Here we search among 9 crystals of two elements for one with a minimum direct gap of 1.66 eV, within 0.20 eV. Each candidate is calculated in turn with rSCAN in VASP. The calculations start from structures that had already been relaxed with PBEsol.

The table below lists the known mean atomic mass of each candidate.

| candidate | structure | mean atomic mass (u) |
|---|---|---|
| Si3N4 | P6_3/m | 20 |
| MgS | wurtzite | 28 |
| MnTe | NiAs type | 91 |
| HfO2 | P3_121 | 70 |
| Sc2O3 | P-3m1 | 28 |
| FeSi | P2_13 | 42 |
| Si5Sn | I-4m2 | 43 |
| Nb2O5 | Pmm2 | 38 |
| ZrSe2 | Pca2_1 | 83 |

Previous results for crystals of two elements point to a simple trend, in which those with a higher mean atomic mass mostly have a smaller minimum direct gap. The choice of candidates follows this trend. Our first choice is Si3N4. Its minimum direct gap is 5.17 eV. To bring the result down, we choose HfO2, whose mean atomic mass is higher at 70 u. The calculation gives 5.06 eV. The value is too high. MnTe has a higher mean atomic mass, namely 91 u, so it comes next, giving 0.84 eV. The straight line through the last two results meets the target at a mean atomic mass of about 87 u, so ZrSe2, with 83 u, comes next. It gives 1.04 eV. No untried candidate has a mean atomic mass between 70 u and 83 u, which is where the results so far and the search rule place the wanted crystal. The search therefore closes here, after four runs, with ZrSe2's 1.04 eV as the closest result.